At which pressure does the density of Al3InN4 (P-43m) reach 4.581 g/cm³, within 0.005 g/cm³? Calculations with PET-MAD-S 1.6 in UPET answer this. Runs can be performed at 0, 1.5, 3 and 4.5 GPa and at no other setting.

First run: 0 GPa, with 4.511 g/cm³. The value so far is too low. Since pressure raises the density, the next setting is 1.5 GPa, which gives 4.546 g/cm³.

A straight line through the last two runs reaches the target at about 3.0 GPa. The nearest available setting, 3 GPa, gives 4.580 g/cm³. The target 4.581 g/cm³ is met within the tolerance, which ends the search after three runs.